Using PBE in CP2K 2026.2, we look for the biaxial strain in the (001) plane at which WO3 (ReO3 type) has a density of 6.90 g/cm³, give or take 0.01 g/cm³. Calculations are only available at the following settings: -1, -0.5, 0, +0.5 and +1 %.

The first run, at +1 %, gives 6.85 g/cm³. So far the result is too low. We know that stretching a crystal usually lowers its density, and that points the search toward +0.5 %. The run with +0.5 % gave 6.91 g/cm³. This meets the target of 6.90 g/cm³ within the tolerance, so no further runs are needed. Between the runs, an interpolation puts exactly 6.90 g/cm³ at roughly +0.583 %.